### Si3Ge3N8 (C2): solving for the biaxial strain in the (100) plane that yields a given volume per atom

This search looks for the biaxial strain in the (100) plane that brings the volume per atom of Si3Ge3N8 (C2) to 10.581 Å³ within 0.020 Å³, using UPET with PET-OMAD-S. Calculations are possible at 0, +1.5, +3 and +4.5 %, and at no other settings.

At 0 %, the first calculation comes out at 10.431 Å³.
Running +1.5 % next gives 10.570 Å³. This setting was chosen because the value was too low and stretching a crystal usually gives it more volume.
Since the value is within the tolerance, the workflow stops at this point.